## Finding the biaxial strain in the (0001) plane that gives AlN (wurtzite) a set Young's modulus

We calculate the Young's modulus of AlN (wurtzite) with PBEsol in Quantum ESPRESSO at several values of the biaxial strain in the (0001) plane until it equals 304.42 GPa within 0.60 GPa. The available settings are -1, -0.5, 0, +0.5 and +1 %, and no others.

At 0 %: 299.00 GPa.

Too low, but which way to go is not yet known. At -1 %: 304.01 GPa.

This is within the tolerance of the target, so the search ends.